# Screening crystals of two elements for a chosen value of mean nearest-neighbour distance

We search 17 crystals of two elements for a mean nearest-neighbour distance of 2.800 Å, within 0.040 Å, calculating one candidate at a time with WC in SIESTA.

What we know beforehand is the mean atomic mass of every candidate, listed here:

| candidate | structure | mean atomic mass (u) |
|---|---|---|
| LaBr3 | P6_3/m | 94.7 |
| TiMo | R-3m | 71.9 |
| TiAg | CsCl type | 77.9 |
| Ni3Au | Cu3Au type | 93.3 |
| HgTe | NiAs type | 164.1 |
| Ga3Ni5 | Cmmm | 62.8 |
| VMo | CsCl type | 73.4 |
| NbN | rock salt | 53.5 |
| CaGa5 | F-43m | 64.8 |
| ZnPd | P4/mmm | 85.9 |
| NiB | Cmcm | 34.8 |
| BP | wurtzite | 20.9 |
| NbSi | Cmmm | 60.5 |
| Li2Br3 | R-3c | 50.7 |
| TaPt | CsCl type | 188.0 |
| Ag3Sn | Imm2 | 110.6 |
| ZnO | wurtzite | 40.7 |

For crystals of two elements, earlier results indicate that the mean atomic mass and the mean nearest-neighbour distance mostly rise together, with a higher mean atomic mass going with a larger mean nearest-neighbour distance. We let this guide the search. For the first candidate, Li2Br3, the calculation gives 2.608 Å. That is too low, so the next candidate should have a higher mean atomic mass: TiMo, with 71.9 u, which gives 2.665 Å. A linear estimate based on the last two results gives a mean atomic mass of about 122.1 u, and Ag3Sn, with 110.6 u, is closest among the remaining candidates. Its result is 2.886 Å. Taking the last two results as points on a straight line places the target at a mean atomic mass near 95.5 u. With 94.7 u, LaBr3 is the nearest remaining candidate. It gives 3.078 Å. This goes against the rule of thumb, since LaBr3 lands further from the target. Other things than the mean atomic mass matter too, and the search carries on. Since the result is above the target, we turn to a crystal with a lower mean atomic mass, namely VMo (73.4 u). It gives 2.640 Å. On a straight line through the last two points, the target corresponds to a mean atomic mass of about 81.2 u. We therefore take TiAg, whose mean atomic mass of 77.9 u is the closest left, and obtain 2.804 Å. This crystal satisfies the target of 2.800 Å, which ends the search.